# Tuning ZrTi9Ge6 (Amm2) to a chosen density by varying the pressure

Using SIESTA with PBE, we search for the pressure at which ZrTi9Ge6 (Amm2) has a density of 6.07 g/cm³, to within 0.02 g/cm³. Runs can be done at 0, 3, 6 and 9 GPa, but not at any setting in between or beyond.

The first run, at 6 GPa, gives 6.20 g/cm³. The current result is too high. Given that pressure raises the density, the setting 0 GPa is the sensible next step, and it yields 5.94 g/cm³. Drawing a straight line through the last two points puts the target near 3.0 GPa, so we run at 3 GPa, the closest setting available, and get 6.08 g/cm³. That is close enough to the target of 6.07 g/cm³, so the search ends after three runs.